The question here is which of 10 crystals that contain chromium has a maximum atomic spin moment of 0.6 μB to within 0.1 μB. We calculate the maximum atomic spin moment candidate by candidate with AM05, using SIESTA 5.4.2.

We start from the volume per atom values of the candidates, which earlier calculations have already provided.

```
candidate    structure  volume per atom (Å³)
Cs2CrF6          Fm-3m                19.920
CrInCN          P4/mmm                11.246
CrMoN2          P4/mmm                 9.298
Ta2NbV2CrC4         Pm                11.133
KCr2TlF6         Fm-3m                14.438
Sr2CrFeSe6       Fm-3m                23.172
CrC          rock salt                 8.175
MnCrP8              C2                14.585
NbCrS2O10           P4                11.216
Rb3CrBr6        I4/mmm                39.796
```

In earlier results for crystals that contain chromium, candidates with a larger volume per atom mostly also had a larger maximum atomic spin moment, so we let the volume per atom steer the search.

The first candidate is KCr2TlF6, with a maximum atomic spin moment of 3.7 μB.

To bring the result down, we pick a crystal with a smaller volume per atom, namely CrC (8.175 Å³), and obtain 0.6 μB.

The result falls within the tolerance, so this is the crystal the search was after.